**Choosing the share of Nb replaced by As for a set lattice parameter a in Nb (bcc)**

Wanted is the share of Nb replaced by As at which the lattice parameter a of Nb (bcc) comes to 3.28 Å, give or take 0.01 Å. The answer comes from calculations with PET-MAD-S 1.6 in UPET. Results can be obtained at 0, 3.12, 6.25 and 12.5 % only.

The first run, at 0 %, gives 3.32 Å. At the extreme setting of the first run, the value is too high. This leaves settings on one side only. The search moves to 6.25 %. It gives 3.30 Å. By a straight line through the last two results, the target lies at about 12.5 %. The nearest setting available is 12.5 %. There the result is 3.28 Å. This meets the target of 3.28 Å. The search took three runs.